# Setting the basal-plane Drude plasma energy of LaH2 (fluorite) by variation of biaxial strain in the (001) plane

Calculations with PBEsol, performed in the unnamed plane-wave code, were used to establish at which biaxial strain in the (001) plane the basal-plane Drude plasma energy of LaH2 (fluorite) came to 3.864 eV within a tolerance of 0.007 eV. The calculations were restricted to -1, -0.5, +0.5 and +1 %, and no other settings were available.

The first run, at −1 %, gave 4.003 eV. Because the opening run sat at an extreme of the range and its result exceeded the target, the search continued from the one side left open. Setting −0.5 % was tried next and yielded 3.968 eV. The last two results, joined by a straight line, pointed to roughly +0.99 %. Since +1 % was the nearest available setting, the run was made there, giving 3.867 eV. This value satisfied the tolerance set for the target, and the search finished after three runs in total.